The search covers 12 crystals of space group Amm2, with a mean nearest-neighbour distance of 2.1903 Å, within 0.0300 Å, as the aim. One candidate at a time is calculated with AM05 in SIESTA 5.4.2.

For all candidates, the mean atomic mass is known in advance:

| candidate | mean atomic mass (u) |
|---|---|
| CdSnSbCl | 97 |
| SrTiO3 | 37 |
| KLaTi2O6 | 37 |
| BaHf2PbO6 | 80 |
| Al3InP4 | 40 |
| ZnCd3Te2Se2 | 102 |
| BaTiO3 | 47 |
| ZnCd3Te3Se | 108 |
| RbAgB2F8 | 31 |
| TaPb2SbO6 | 81 |
| Li2NbSbO6 | 32 |
| CaTiO3 | 27 |

Since earlier results for crystals of space group Amm2 mostly pair a higher mean atomic mass with a larger mean nearest-neighbour distance, the search is steered accordingly. The calculation for ZnCd3Te3Se, taken first, yields 2.6392 Å. Too high. Moving to a lower mean atomic mass, the next candidate is BaHf2PbO6 (80 u), which gives 2.1720 Å. The result meets the target of 2.1903 Å within the tolerance, so this is the crystal sought.